**Search among crystals that contain lithium for a specified minimum direct gap**

The question is which of 12 crystals that contain lithium has a minimum direct gap of 0.92 eV, within 0.10 eV. Candidates were calculated one after another with HSE06@PBE using GPAW 26.7.0. The crystal structures had previously been relaxed with PBE. For all candidates, the mean atomic mass is known in advance, as listed below.

| candidate | structure | mean atomic mass (u) |
|---|---|---|
| LiBiO2 | R-3m | 62.0 |
| NaLiTa2O4 | P-3m1 | 57.0 |
| Li4GeCS6 | Cm | 25.4 |
| KLi6BiO6 | R-3m | 27.6 |
| BaLiB3S6 | Cc | 33.6 |
| LiAlF4 | R-3m | 18.3 |
| LiZnSb | P6_3mc | 64.7 |
| Li2NbSbS6 | R3 | 42.1 |
| Li5TaSe5 | C2/m | 55.5 |
| RbLiNb2O6 | R32 | 37.4 |
| Na3Li2Ag3Se4 | Cm | 60.2 |
| KLiNb2O6 | R32 | 32.8 |

In the search, use was made of the tendency, seen in earlier results for crystals that contain lithium, of a higher mean atomic mass to go mostly with a smaller minimum direct gap.

For LiBiO2, the first candidate, the calculation gave 2.48 eV. The target having been exceeded, LiZnSb was chosen for its higher mean atomic mass of 64.7 u. Its calculation gave 0.94 eV. Since the result corresponds to the target of 0.92 eV, this crystal was taken as the one sought.